Which of 12 crystals of four elements has a minimum direct gap of 3.51 eV, within 0.20 eV? To find out, the minimum direct gap is calculated with HSE06 in VASP, one candidate at a time. The structures themselves come from an earlier relaxation with LDA. What is known in advance is the mean atomic mass of each candidate, given in the following table.

```
candidate    structure  mean atomic mass (u)
La2ScAlO6          R-3                  44.6
NaLaTi2O6       P4/mmm                  35.4
InAgAsI            R3m                 106.1
YScAlN3           P3m1                  33.8
Sc2GeTe2Se2       Imm2                  82.2
Ge4Te2SeS         C2/m                  82.1
AlGa3In2Sb6       P3m1                  99.7
CdHgSeS           P3m1                 106.0
ZnCdHgSe3         Imm2                 102.5
Sc2AlGaO6        P-6m2                  28.3
TiSnPb2O6         I4/m                  67.7
LaScAl2O6          R32                  33.4
```

Within crystals of four elements, earlier results link a higher mean atomic mass to a smaller minimum direct gap in most cases. That link steers the choice.

1. The first candidate is CdHgSeS, with a minimum direct gap of 0.88 eV.
2. The value is below the target, so the next choice is TiSnPb2O6, with a lower mean atomic mass of 67.7 u, and it gives 3.48 eV.

This is the crystal the search was looking for, found after two runs.